Question: which of 9 crystals of space group C2/m that contain sulfur has an effective hole mass of 0.788 mₑ, within 0.020 mₑ? The effective hole mass is calculated for one candidate at a time with r2SCAN+D3(BJ) in VASP 6.6.1. Candidates and their band gap from prior calculations:

| candidate | band gap (eV) |
|---|---|
| Bi2TeSeS | 0.600 |
| ZrHfSe3S | 0.610 |
| Bi6Te3Se4S2 | 1.160 |
| ZrHfS4 | 1.210 |
| W2TeS3 | 0.784 |
| HfSn2S6 | 1.050 |
| In4Se3S | 0.974 |
| ZrHf2Te2S4 | 0.609 |
| Zn3Bi2S2Cl8 | 3.044 |

Among crystals of space group C2/m that contain sulfur, those with a larger band gap have mostly had a larger effective hole mass in earlier results. The choice follows this trend. Run 1: HfSn2S6. Result 0.756 mₑ. A larger band gap should raise the result. Candidate Bi6Te3Se4S2 (1.160 eV) gives 0.398 mₑ. The result for Bi6Te3Se4S2 moved away from the target, against the rule of thumb. The band gap is not all that counts. Since the value is below the target, ZrHfS4 follows, with its larger band gap of 1.210 eV. It gives 0.789 mₑ. This crystal is the one sought. Search complete.